**On the strain along [1-100] under uniaxial stress at which Zr3Cu4Ge2 (P-62m) attains a set volume per atom**

The search concerns Zr3Cu4Ge2 (P-62m): which strain along [1-100] under uniaxial stress gives a volume per atom of 15.45 Å³, within 0.01 Å³? It is carried out with PBEsol in GPAW. Only the settings -1, 0, +1 and +2 % can be used for runs.

The first run is made at 0 %. Result: 15.51 Å³.

The value so far is too high. Since stretching a crystal usually gives it more volume, −1 % was run next. It gave 15.45 Å³. This is within the tolerance of the target, and the search ends.